### On the biaxial strain in the (0001) plane required for a specified density in LiRuN (P6_3mc)

The aim is to determine the biaxial strain in the (0001) plane at which the density of LiRuN (P6_3mc) reaches 5.22 g/cm³ to within 0.01 g/cm³. The question is addressed through calculations with PBE in SIESTA 5.4.2. Runs were possible at 0, +0.8, +1.6 and +2.4 % only, and the discussion below is confined to these settings.

The search begins at 0 %, where the result is 5.27 g/cm³. At +1.6 %, the calculation gives 5.18 g/cm³. This setting was selected because the preceding value was too high and because stretching a crystal usually lowers its density.

From the last two runs, a linear estimate gives about +0.89 %. Of the available settings, +0.8 % lies closest, and it yields 5.22 g/cm³. This is sufficiently close to the target value of 5.22 g/cm³, and the search ends here.